Selection from crystals of space group P4/mmm that contain fluorine on the basis of elastic constant C11

Among 8 crystals of space group P4/mmm that contain fluorine, the one with an elastic constant C11 of 28.65 GPa, within 2.00 GPa, was sought. The elastic constant C11 was calculated for one candidate at a time at the SevenNet-0 level with SevenNet 0.13.0. The mean nearest-neighbour distance of each candidate, as known from earlier calculations, is listed in the following table.

| candidate | mean nearest-neighbour distance (Å) |
|---|---|
| Pb2SbF | 2.797 |
| Tl2BrF | 3.144 |
| Sr2SbF | 2.811 |
| YHF2 | 2.180 |
| LiAgF2 | 2.322 |
| Ca2SbF | 2.653 |
| Cs2SnPbF6 | 2.608 |
| SrCaF4 | 2.441 |

Earlier results for crystals of space group P4/mmm that contain fluorine show that those with a larger mean nearest-neighbour distance mostly have a lower elastic constant C11. This trend was used to guide the choice of candidates.

The first candidate was Sr2SbF, for which an elastic constant C11 of 58.05 GPa was obtained. As the value was too high, Tl2BrF was taken next because of its larger mean nearest-neighbour distance of 3.144 Å. A value of 28.59 GPa was obtained. With this value, the crystal sought was found, and no further candidates were examined.